Tuning the density of GaIn2Sb3 (Cc) through the biaxial strain in the (010) plane

We look for the biaxial strain in the (010) plane that gives GaIn2Sb3 (Cc) a density of 5.640 g/cm³, within 0.008 g/cm³, using r2SCAN calculations in VASP 6.6.1. The available runs cover -1, -0.5, 0, +0.5 and +1 % and nothing in between.

The search opens at -0.5 %, where the result is 5.619 g/cm³. The value so far is too low. Since stretching a crystal usually lowers its density, the next setting to try is -1 %, which gives 5.658 g/cm³. The result for -1 % and the result for -0.5 % lie on either side of 5.640 g/cm³, and these two settings are neighbours, so nothing in between is available. Neither value is within the tolerance. The closest is 5.658 g/cm³, obtained with -1 %, and a straight line between the two results reaches the target at about -0.77 %.